For PbSe (rock salt), the aim is a maximum zone-centre vibration frequency of 118 cm⁻¹, within 1 cm⁻¹. The share of Se replaced by S is varied, and each setting is calculated with PBEsol in GPAW 26.7.0. The accessible settings are limited to 0, 25, 50, 75 and 100 %.

Starting at 25 %, the calculation returns 95 cm⁻¹. The result lies below the target. A single run gives no direction, so the next run is at 75 %. This yields 110 cm⁻¹. The direction was correct, but the step was too short. The search continues at 100 %, which yields 118 cm⁻¹. This result is within the tolerance. No further run is needed.